### How to find the biaxial strain in the (100) plane that gives BaTiO3 (P4mm) a wanted strain normal to the plane

Using PET-MAD-S 1.6 in UPET, we calculate the strain normal to the plane of BaTiO3 (P4mm) at several settings of the biaxial strain in the (100) plane, looking for the one that gives 1.0 % within 0.1 %. Runs are available at -1.5, -0.75, +0.75 and +1.5 % and at no other settings.

Our starting point is −0.75 %, which gives 0.5 %. A value that is too low can be corrected with some basic physics: a crystal that is stretched in a plane usually gets thinner across it. So we move to −1.5 %. This gives 1.0 %. This result is close enough to the target, so the search stops after two runs.